## Searching crystals that contain silicon for a target bulk modulus

Among 15 crystals that contain silicon, we search for one whose bulk modulus is 247.9 GPa within 9.0 GPa. The candidates are calculated one by one with PBEsol, using Quantum ESPRESSO 7.5.

We start from results that are already available. Earlier calculations give the following values of volume per atom for the candidates.

```
candidate             volume per atom (Å³)
SiP2 (Pa-3)                         15.353
HfSi5N8 (F-43m)                      9.163
FeSi (CsCl type)                    10.178
Zr2WSi2 (P4/mbm)                    16.661
Si7Ge (P-4m2)                       20.322
Si3Ge (R3m)                         20.614
CoSi (P2_13)                        10.526
Mo6SiGe (Pm-3)                      14.538
SiSn (wurtzite)                     26.854
MnSi (CsCl type)                    10.586
ZrSiC2 (P3m1)                       13.166
SiGeS4 (I-4)                        22.587
Ca2Si (antifluorite)                29.702
Si2GeSn (Pmm2)                      23.830
MoSi2 (I4/mmm)                      13.248
```

In crystals that contain silicon, as earlier results show, the bulk modulus mostly decreases as the volume per atom becomes larger. This served as our guide in the search.

Our first candidate, Si7Ge, gives a bulk modulus of 90.8 GPa.

To bring the value up, we take FeSi, which has a smaller volume per atom (10.178 Å³). This gives 260.3 GPa.

A straight-line estimate through the latest two results gives a volume per atom of about 10.920 Å³. Of the candidates not yet calculated, MnSi lies nearest, at 10.586 Å³, and yields 247.9 GPa.

This crystal therefore meets the requirement, which completes the search after three runs.